The density of Sn2Se3S (P-3m1) depends on the strain along [1-100] under uniaxial stress. We look for the setting that gives 5.577 g/cm³, within 0.005 g/cm³. Each run uses MACE-MPA-0+D3(BJ) in MACE 0.3.16. Our data set gives results at -2, -1, 0, +1 and +2 % only.

The search starts at 0 %, with a result of 5.630 g/cm³. Our current result is too high. Because stretching a crystal usually lowers its density, we choose +2 % next. That run gives 5.579 g/cm³. This is close enough. We end the search here.